This search looks among 15 crystals of space group P6_3/mcm that contain antimony for one whose lattice parameter a equals 9.599 Å, within 0.070 Å. Candidates are calculated one after the other with PBE in VASP. The following table gives the mean atomic mass of every candidate, which is known in advance.

| candidate | mean atomic mass (u) |
|---|---|
| Li8NiSb3 | 40.0 |
| Zr5AlSb3 | 94.3 |
| Zr5AgSb3 | 103.3 |
| Sm3VSb5 | 123.4 |
| Ti5CoSb3 | 73.7 |
| Sc3Mn2Sb3 | 76.3 |
| Zr5CuSb3 | 98.3 |
| V5Sb3P | 72.3 |
| La5CoSb3 | 124.3 |
| La5Sb3 | 132.5 |
| Zr3Ti2NiSb3 | 88.2 |
| Zr5NiSb3 | 97.8 |
| Zr3Fe2Sb3P | 86.8 |
| V5CoSb3 | 75.4 |
| Sc5NiSb3 | 72.1 |

The choice of candidates is guided by earlier results for crystals of space group P6_3/mcm that contain antimony: there, a higher mean atomic mass mostly comes with a larger lattice parameter a.

The search begins with V5Sb3P, which gives 7.806 Å. The result is below the target. The search therefore moves to a crystal with a higher mean atomic mass, La5CoSb3 (124.3 u), which gives 9.562 Å. This time the calculation gives 9.562 Å for La5CoSb3, which meets the target, so the search stops here.